**Searching crystals of space group P-43m for a chosen density**

Calculations with LDA in GPAW search 12 crystals of space group P-43m for a density of 5.11 g/cm³, within 0.20 g/cm³, one candidate at a time. For every candidate, the mean atomic mass is available beforehand and appears in the table below.

```
candidate  mean atomic mass (u)
Mg3Cd5Si4                    62
Si7Ge                        34
Cu3PSe4                      67
Al4AsP3                      34
Ge3P4                        49
TaCu3Se4                     86
Al3GaP4                      34
Na2Zn3Te4                    84
AlB3N4                       14
Ca4SiI3Br                    72
TaCu3Te4                    110
TaCu3S4                      62
```

Earlier results indicate that, within crystals of space group P-43m, the density is mostly higher where the mean atomic mass is higher. This trend guides the selection.

We begin with Si7Ge and obtain 2.79 g/cm³. The result falls short of the target. We turn to a crystal with a higher mean atomic mass, Ca4SiI3Br with 72 u, and obtain 3.17 g/cm³. The value lies below the target, and TaCu3Te4, with a higher mean atomic mass of 110 u, comes next. The calculation yields 7.58 g/cm³. From the last two results, a linear estimate places the target at a mean atomic mass of about 89 u. We choose TaCu3Se4, whose mean atomic mass of 86 u is nearest, and obtain 6.94 g/cm³. That is too high, so the next candidate has a lower mean atomic mass: Na2Zn3Te4, at 84 u. It gives 4.94 g/cm³. This matches the target of 5.11 g/cm³, and the search stops after five runs.